Calculations with PBEsol in CP2K 2026.2 are made one candidate at a time, to find which of 12 crystals that contain silicon has an effective electron mass of 0.28 mₑ, within 0.02 mₑ. The atoms sit where a prior relaxation with PBE placed them. Earlier calculations already give the minimum direct gap of each candidate, as the table shows.

```json
[
  {"candidate": "ZrSi2GeO8", "structure": "I-4", "minimum direct gap (eV)": 2.1},
  {"candidate": "Mg2ZrSiO6", "structure": "R3", "minimum direct gap (eV)": 4.7},
  {"candidate": "Mg2SiSnO6", "structure": "R3", "minimum direct gap (eV)": 3.4},
  {"candidate": "ScGaSi2O7", "structure": "C2", "minimum direct gap (eV)": 3.8},
  {"candidate": "HfSiGeO6", "structure": "P2", "minimum direct gap (eV)": 4.4},
  {"candidate": "Si2GeO6", "structure": "C2", "minimum direct gap (eV)": 4.7},
  {"candidate": "ZrSiGeO6", "structure": "P2", "minimum direct gap (eV)": 4.5},
  {"candidate": "Si2GePbO8", "structure": "Pm", "minimum direct gap (eV)": 0.8},
  {"candidate": "Si2GeN4", "structure": "Pm", "minimum direct gap (eV)": 3.6},
  {"candidate": "SiGe5N8", "structure": "F-43m", "minimum direct gap (eV)": 1.8},
  {"candidate": "SiGeSnO6", "structure": "P2", "minimum direct gap (eV)": 2.7},
  {"candidate": "TiSiO4", "structure": "C2", "minimum direct gap (eV)": 3.5}
]
```

A useful pattern holds for crystals that contain silicon in earlier results: a larger minimum direct gap mostly comes with a larger effective electron mass.

First up is HfSiGeO6, with a result of 0.66 mₑ. Too high, then. Next is Mg2SiSnO6, whose minimum direct gap of 3.4 eV is smaller, and it yields 0.35 mₑ. Above the target, then. Next in line is SiGeSnO6, chosen for its smaller minimum direct gap of 2.7 eV, and it gives 0.47 mₑ. The rule of thumb fails for SiGeSnO6, whose result moves away from the target. Something besides minimum direct gap matters, so more candidates follow. Since the value is above the target, ZrSi2GeO8 follows, its minimum direct gap of 2.1 eV being smaller. It returns 0.40 mₑ. A linear estimate aims at a minimum direct gap of about 1.1 eV, and Si2GePbO8, at 0.8 eV, is the nearest candidate remaining. It gives 0.29 mₑ. That matches the target of 0.28 mₑ, so this crystal is the one sought.